Finding the biaxial strain in the (0001) plane that gives Al3Ga5Se6S2 (P3m1) a chosen effective electron mass

We want the biaxial strain in the (0001) plane at which Al3Ga5Se6S2 (P3m1) has an effective electron mass of 0.120 mₑ, with a tolerance of 0.010 mₑ. Each run is an LDA calculation in CP2K. All structures had first been relaxed with PBE+D3(BJ). The properties were then calculated with another method. The available settings are -1, 0, +1 and +2 %. Values between them cannot be run.

At 0 %, the first run gives 0.171 mₑ.

This is too high. One run does not show which direction to go, so a second run is made at +1 %. It gives 0.152 mₑ.

A straight line through the last two runs reaches the target at about +2.7 %. The nearest available setting is +2 %, and it gives 0.126 mₑ.

The result meets the target of 0.120 mₑ within the tolerance. The search stops here.

Here are all the runs from the steps above, in the order in which they were made.

| strain (%) | electron mass (mₑ) |
|---|---|
| 0 | 0.171 |
| 1 | 0.152 |
| 2 | 0.126 |